# TiNbAl5Cu (P4/mmm): determination of the biaxial strain in the (001) plane required for a specified density of states near the Fermi level

The aim is to establish, by r2SCAN calculations in VASP 6.6.1, the biaxial strain in the (001) plane at which the density of states near the Fermi level of TiNbAl5Cu (P4/mmm) equals 0.77 states/eV per atom to within 0.01 states/eV per atom. Only the settings -2, -1, 0, +1 and +2 % are available for calculation.

The initial run was made at -2 % and gave 0.59 states/eV per atom. Starting from an extreme setting produced a value that is too low, so every remaining candidate lies on the opposite side. Running -1 % next yields 0.63 states/eV per atom. Drawing a straight line through the two most recent results puts the target near +2.5 %. At +2 %, the closest available setting, the result is 0.77 states/eV per atom. This meets the target of 0.77 states/eV per atom within tolerance. The search is complete after three runs.

A complete record of the runs, in order of execution, is given in the table below.

```
strain (%),DOS within 0.2 eV of the Fermi level (states/eV per atom)
-2,0.59
-1,0.63
2,0.77
```